## Dependence of the band gap of BiSbO4 (C2/c) on the biaxial strain in the (001) plane

At which biaxial strain in the (001) plane does the band gap of BiSbO4 (C2/c) come to 2.49 eV, within 0.02 eV? I answered this with calculations using PBEsol in VASP. Only -1, 0, +1 and +2 % can be used as settings.

A first run at 0 % results in 2.71 eV. The value is too high. Since one run alone does not indicate the direction, I tried +2 % next and obtained 2.48 eV. The value is within the tolerance, so the search was complete after two runs. Interpolated between the calculated points, the setting for exactly 2.49 eV is roughly +1.91 %.